Using the unnamed code with PBEsol, I determine which of 11 crystals of space group P-3m1 has a shear modulus of 33.0 GPa, to within 6.0 GPa, by calculating one candidate after another. Before starting, I collect the known volume per atom of each candidate from earlier calculations in a table.

| candidate | volume per atom (Å³) |
|---|---|
| Nb2Mo | 16.65 |
| Hf2TiC3 | 11.46 |
| ScInCu2O4 | 13.07 |
| VWN2 | 9.20 |
| ZnNiPb2 | 20.66 |
| ZnNiGe2 | 15.46 |
| PdPtTe4 | 24.12 |
| TaMo2C2N | 10.37 |
| CoAuSn2 | 18.96 |
| Y3Sb2S | 25.72 |
| ZnNiSn2 | 18.67 |

Among crystals of space group P-3m1, a larger volume per atom has mostly gone with a lower shear modulus in earlier results. I let this guide my choice. I start with VWN2. Its shear modulus comes out as 245.8 GPa. Since the result exceeds the target, I choose PdPtTe4, with a larger volume per atom of 24.12 Å³. It yields 33.4 GPa. This is the crystal sought. The search is complete.